## Finding the biaxial strain in the (001) plane for a target mean nearest-neighbour distance in Ta2NbN3 (Imm2)

At which biaxial strain in the (001) plane does the mean nearest-neighbour distance of Ta2NbN3 (Imm2) come to 2.0588 Å, within 0.0006 Å? This is answered with calculations in MACE 0.3.16, using MACE-MPA-0. Calculations are available only at -1.2, 0, +1.2 and +2.4 %.

The first setting tried is 0 %. The calculation gives 2.0624 Å. The last value was too high. It is known that stretching a crystal usually moves its atoms apart. We therefore try -1.2 %. With this setting the result is 2.0588 Å. The result falls inside the tolerance. The search is complete.